### How the lattice parameter b of Al2Co (Cmmm) depends on pressure

We want the pressure at which Al2Co (Cmmm) has a lattice parameter b of 11.87 Å, give or take 0.02 Å. I used LDA in Quantum ESPRESSO 7.5 to find it. The settings available to me are 0, 5, 10 and 15 GPa, and nothing in between.

I started at 0 GPa. That gives 12.20 Å. The current value is too high. The relevant fact here is that pressure usually shortens the lattice parameters. Following it, the next setting is 10 GPa. That run gives 11.96 Å. The linear estimate from the last two runs is about 13.8 GPa. I used 15 GPa, the closest setting, and got 11.86 Å. That is close enough to the target of 11.87 Å, and I stopped there.